## Searching among crystals that contain hafnium for a crystal with a chosen band gap

This search looks among 14 crystals that contain hafnium for a band gap of 3.218 eV within 0.200 eV. Each candidate is calculated in turn with revPBE in GPAW 26.7.0. Relaxation of the structures had been done with PBEsol before this step.

For all candidates the mean atomic mass is known in advance, as the table shows.

| candidate | structure | mean atomic mass (u) |
|---|---|---|
| HfPtSi | Pnma | 133.89 |
| CaLiHfNbO6 | F-43m | 41.44 |
| ZrHfWC3 | P3m1 | 81.60 |
| ZrHfGe2O8 | I-4m2 | 45.25 |
| BaHf2SnO6 | Pmm2 | 70.90 |
| Li2HfPbSe4 | Pmm2 | 89.43 |
| HfTi | P4/mmm | 113.18 |
| HfO2 | Pca2_1 | 70.16 |
| ZrHfO4 | I4_1/a | 55.62 |
| RbHfCu3Se4 | P-43m | 85.61 |
| ZrHfPb2O6 | P4/mmm | 78.01 |
| ZrHf2TiO8 | Pmm2 | 52.01 |
| HfSi3C4 | P3m1 | 38.85 |
| HfTiGe2 | P2_1/m | 92.90 |

Guiding the choice is a rule from earlier results for crystals that contain hafnium: as mean atomic mass rises, band gap mostly falls. A first calculation on ZrHfPb2O6 yields 2.483 eV. Too low. Next is HfO2, whose mean atomic mass of 70.16 u is lower, with a result of 4.355 eV. Next, BaHf2SnO6 is chosen, since its mean atomic mass of 70.90 u lies nearest to the 74.93 u given by a straight line through the last two results. It gives 3.282 eV. That matches 3.218 eV closely enough, so the search stops after three runs.